Among 9 crystals that contain nickel, we look for one with a Debye temperature of 407 K, within 8 K, calculating the Debye temperature with PET-OMat-S in UPET for one candidate at a time. For reference, the table below lists the volume per atom of each candidate, taken from earlier calculations.

| candidate | volume per atom (Å³) |
|---|---|
| Co7Ni (Fm-3m) | 10.8 |
| Mg2Co3Ni3C2 (P4mm) | 10.9 |
| In4NiCu (I422) | 19.3 |
| NaNi2 (cubic Laves) | 14.1 |
| Co5NiAg6 (P3m1) | 14.4 |
| Ni2PtRu (R-3m) | 12.9 |
| NiIr2RuSi8 (Cmmm) | 15.0 |
| Nb3CoNi4Si4 (Pm) | 13.1 |
| Na2NiF6 (Fm-3m) | 12.5 |

In earlier results for crystals that contain nickel, candidates with a larger volume per atom mostly had a lower Debye temperature, so we let the volume per atom steer the search.

For In4NiCu, the first candidate, we obtain 167 K.

Being below the target, this calls for a candidate with a smaller volume per atom. NaNi2, at 14.1 Å³, gives 411 K.

This is close enough to 407 K to satisfy the tolerance, and we take this crystal as the result.